### A search over crystals of space group P3m1 for a target volume per atom

Take 15 crystals of space group P3m1. We look for a volume per atom of 11.036 Å³, with a tolerance of 0.900 Å³. We calculate one crystal after another with PBEsol in VASP 6.6.1. For each candidate, the mean atomic mass is already known. Here it is:

| candidate | mean atomic mass (u) |
|---|---|
| In3AsN2 | 74.57 |
| CuAgSnBi | 124.78 |
| Ga5In3N8 | 50.32 |
| YGa2InN4 | 49.90 |
| TaSi2B | 61.98 |
| ZnCd2HgTe4 | 125.15 |
| NiRu2Mo2Si4 | 62.79 |
| Pb6TeS5 | 127.59 |
| ScInB2N4 | 29.68 |
| WMoSiC | 79.97 |
| HfNbW4C6 | 89.90 |
| ScBiO3 | 60.39 |
| Zn2CdSe3 | 80.01 |
| CdZnS2 | 60.48 |
| Sr4Al3GaSi4H4 | 38.60 |

Earlier results give us a hint for crystals of space group P3m1. Those with a higher mean atomic mass mostly have a larger volume per atom as well. We let this guide the choice. We start with TaSi2B. The result is 13.581 Å³. The result is too high, so the next mean atomic mass should be lower. Ga5In3N8 has 50.32 u. It gives 12.870 Å³. The value is above the target. Next comes a crystal with a lower mean atomic mass: Sr4Al3GaSi4H4, at 38.60 u. Its result is 18.338 Å³. The result for Sr4Al3GaSi4H4 moved away from the target. That goes against the rule of thumb. So the mean atomic mass is not all that matters. A value that is too high calls for a lower mean atomic mass, so ScInB2N4, whose mean atomic mass is 29.68 u, is calculated next, giving 10.205 Å³. This meets 11.036 Å³ within the tolerance. So the search has found its crystal.